The question addressed here is the biaxial strain in the (001) plane needed for the mean nearest-neighbour distance of AlN (zinc blende) to reach 1.8951 Å within 0.0005 Å. It is answered by MEAM calculations run in LAMMPS. Calculations are available only at -1.6, -0.8, 0, +0.8 and +1.6 %.

Beginning at 0 %, the calculation returns 1.8901 Å. It is known that stretching a crystal usually moves its atoms apart. Given a result that is too low, the search continued with +0.8 %, which gave 1.8927 Å. From a linear estimate through the last two points, the target lies at about +1.54 %. The next run therefore uses +1.6 % and gives 1.8952 Å. This satisfies the tolerance around the target 1.8951 Å, and the search concludes after three runs.

All runs described in this section are collected in the following table, in the order in which they were performed.

| strain (%) | mean nearest-neighbour distance (Å) |
|---|---|
| 0 | 1.8901 |
| 0.8 | 1.8927 |
| 1.6 | 1.8952 |